Locating a target band gap on the k-point mesh among crystals of space group I4/mcm that contain fluorine

To identify which of 10 crystals of space group I4/mcm that contain fluorine reaches a band gap on the k-point mesh of 1.4 eV, within 0.1 eV, the candidates are calculated in turn with PBE+U in VASP 6.6.1. Gaps under 0.1 eV are given as zero.

The formation energy of each candidate is known from earlier calculations and is listed below.

```
candidate   formation energy (eV/atom)
Ca3CoO4F                         −2.87
BaLiMn2F11                       −2.93
FeAuF4                           −1.76
Na4CoCuF8                        −2.54
Cs4VCuF8                         −2.77
MnPtF4                           −2.02
SrCoF4                           −3.25
Sr3CrO4F                         −2.99
Mg3CrO4F                         −2.50
YV2F11                           −3.39
```

It is known from earlier results for crystals of space group I4/mcm that contain fluorine that the band gap on the k-point mesh is mostly smaller when the formation energy is higher. The search is directed accordingly.

FeAuF4 is calculated first and yields 0.7 eV. The result falls short of the target, and a candidate with a lower formation energy is therefore chosen, namely MnPtF4 (−2.02 eV/atom). It yields 1.4 eV. The target value of 1.4 eV is reached with this crystal, after two runs in total.